Among crystals that contain nitrogen, one with the right band gap

The goal is a crystal with a band gap of 4.63 eV, within 0.20 eV, from a pool of 12 crystals that contain nitrogen. Calculations with LDA, run in Quantum ESPRESSO, check the candidates one by one. These calculations start from structures that had already been relaxed with PBEsol. For each candidate, the table below gives its mean atomic mass, which is known beforehand.

| candidate | structure | mean atomic mass (u) |
|---|---|---|
| Zr3HfTiN5 | Imm2 | 57.01 |
| LiSi2N3 | Cmc2_1 | 17.52 |
| Ta3Nb2N5 | P-6m2 | 79.87 |
| NaLiSi4N6 | Cm | 18.86 |
| ScInN2 | R-3m | 46.95 |
| Ba3Sr3Zn2N6 | P-6 | 63.55 |
| CaLiN | Pnma | 20.34 |
| Sc3AlN4 | Pmmm | 27.23 |
| BaPbC2S2N2Cl2 | Pm | 53.16 |
| TaInN2O | C2/m | 67.96 |
| Ti2N2O | Cmc2_1 | 27.95 |
| ScAlN2 | P4/mmm | 24.99 |

A pattern from earlier results for crystals that contain nitrogen helps here: those whose mean atomic mass is higher mostly have a band gap that is smaller.

First up is CaLiN, which gives 1.54 eV. Since the result is too low, the search turns to LiSi2N3, whose mean atomic mass is lower at 17.52 u. Its result is 5.00 eV. That is too high, so the next candidate should have a higher mean atomic mass: NaLiSi4N6, at 18.86 u. It gives 4.55 eV. This crystal meets the target, and the search stops here.